**Search over strain along [100] under uniaxial stress for the target volume per atom of FeNiSi2 (P2_1)**

At which strain along [100] under uniaxial stress does the volume per atom of FeNiSi2 (P2_1) reach 11.26 Å³, within 0.01 Å³? We answer this with PBE calculations in VASP 6.6.1. The search is limited to the settings 0, +1, +2 and +3 %.

We start at +1 % and obtain 11.16 Å³. The value so far is too low. Since stretching a crystal usually gives it more volume, the search moves to +2 %, which gives 11.21 Å³. The last two runs, joined by a straight line, point to roughly +3.0 %. At +3 %, the nearest available setting, the result is 11.26 Å³. The target of 11.26 Å³ is met within the tolerance, so no further run is needed.